Calculations with PBEsol in the unnamed code were used to determine at which strain along [111] under uniaxial stress the volume per atom of CdAg (CsCl type) comes to 18.01 Å³, within 0.02 Å³. Runs are available at -2.4, -1.2, 0, +1.2 and +2.4 % and at no other settings, which means the setting in question can only be one of these.

A first calculation at 0 % yields 18.10 Å³. It is known that stretching a crystal usually gives it more volume. With the current value too high, this pointed the search toward −1.2 %, and the run there gave 18.01 Å³. Since the value is within the tolerance, the search ends at this run, having used two runs in total.